Calculations with PBEsol in VASP are used to find a strain along [010] under uniaxial stress for Li8SiGeO8 (Amm2). At that setting, the band gap should equal 4.555 eV within 0.010 eV. The choice of setting is limited. A run can be made at -1.6, -0.8, 0, +0.8 and +1.6 % only.

The first setting is +1.6 %. It gives 4.455 eV.
The value from the first run is too low. That run used the outermost setting, so nothing lies further in that direction. We therefore turn to 0 %, and obtain 4.559 eV.
This lies within the tolerance of the target, so the search ends.
If we interpolate between the runs, exactly 4.555 eV corresponds to about +0.062 %.